Tuning the maximum zone-centre phonon frequency without LO shift of WMo2C3 (P-6m2) by pressure

The question is which pressure brings the maximum zone-centre phonon frequency without LO shift of WMo2C3 (P-6m2) to 719.90 cm⁻¹, within 2.00 cm⁻¹. Each run uses r2SCAN in the unnamed code. Runs can be made at 0, 3, 6 and 9 GPa and at no other settings.

A first calculation at 9 GPa yields 742.92 cm⁻¹. The first run used the extreme setting and gave a value that is too high, so only settings on one side remain. The next is 6 GPa, which gives 734.24 cm⁻¹. A linear estimate from the last two runs puts the target near 1.0 GPa. The closest setting, 0 GPa, yields 716.21 cm⁻¹. One side of the target is at 0 GPa, the other at 6 GPa. The run at 3 GPa, between them, gives 725.35 cm⁻¹. No setting meets the target of 719.90 cm⁻¹. It lies between the results of the neighbouring settings 0 GPa and 3 GPa, but neither is within tolerance. The closest is 0 GPa, at 716.21 cm⁻¹. A straight line between the two results reaches the target at about 1.2 GPa.

The table below lists each run in the order it was made.

| pressure (GPa) | max. phonon at Γ, no LO shift (cm⁻¹) |
|---|---|
| 9 | 742.92 |
| 6 | 734.24 |
| 0 | 716.21 |
| 3 | 725.35 |